At what thickness of a film with (11-20) faces does the ionisation energy of ZnSiN2 (P3m1) reach 5.577 eV, within 0.030 eV? Calculations with PBE in VASP answer this question. The available runs are limited to 4.6, 7.7, 10.7 and 13.8 Å.

The first run, at 10.7 Å, gives 5.027 eV.

The value falls short of the target. To learn the direction, we try 4.6 Å, which gives 5.565 eV.

The tolerance is satisfied. The search therefore ends.